Among 12 sheets that contain hafnium, one with an ionisation energy of 4.9 eV, within 0.1 eV, is sought. The ionisation energy is calculated for one candidate at a time at the r2SCAN level with the unnamed plane-wave code. Values of the mean nearest-neighbour distance from earlier calculations are given below for all candidates.

```
candidate,mean nearest-neighbour distance (Å)
HfTeS,2.6632
HfTe2,2.8940
HfSnS4,2.5504
HfTiSe4,2.5938
Hf3SnS8,2.5549
Zr3HfS8,2.5563
HfTiS4,2.4607
Hf2TeSeS2,2.6222
HfTe2I2,2.8435
HfSe2,2.6752
Hf3SeS5,2.5551
Hf2SeS3,2.5648
```

In previous results for sheets that contain hafnium, the mean nearest-neighbour distance and the ionisation energy tend to move in opposite directions, so a larger mean nearest-neighbour distance is taken to indicate a lower ionisation energy when candidates are selected. HfSe2 is calculated first and gives 5.9 eV. The value exceeds the target, so a candidate with a larger mean nearest-neighbour distance is chosen. For HfTe2I2 (2.8435 Å), 5.5 eV is obtained. As the result is too high, HfTe2 is calculated next, its mean nearest-neighbour distance of 2.8940 Å being larger. It yields 4.8 eV. This result is within the tolerance, so this crystal was identified as the one sought.